### Locating a prescribed maximum atomic spin moment among crystals of space group Cm that contain sulfur

Which of 12 crystals of space group Cm that contain sulfur has a maximum atomic spin moment of 2.833 μB, to within 0.100 μB? To answer this, candidates are calculated one after another with PBEsol, using VASP. Earlier calculations give the following values of the volume per atom for the candidates.

```
candidate   volume per atom (Å³)
MnCuSO                    12.860
ZnCoS2                    17.498
FeCuSO                    12.781
LiCrSeS                   16.187
MnHgSeS                   24.357
MnHgS2                    22.514
MnZnS2                    19.522
CdFeSeS                   22.723
Cr2CuTe2S2                19.676
LiVSeS                    15.853
Mn5SeS4                   21.323
MnCdSeS                   24.136
```

Earlier results for crystals of space group Cm that contain sulfur show that those with a larger volume per atom mostly have a larger maximum atomic spin moment, and this guides the choice of candidates.

The search started from MnHgS2, for which the calculated maximum atomic spin moment is 4.054 μB.

The last result is too high, so a crystal with a smaller volume per atom was taken next: ZnCoS2, with a volume per atom of 17.498 Å³. It gave 1.627 μB.

From a linear estimate through the last two points, a volume per atom of about 19.990 Å³ is expected to meet the target. Cr2CuTe2S2, with 19.676 Å³, lies closest, and it gave 2.843 μB.

This crystal meets the requirement, and the search is accordingly closed.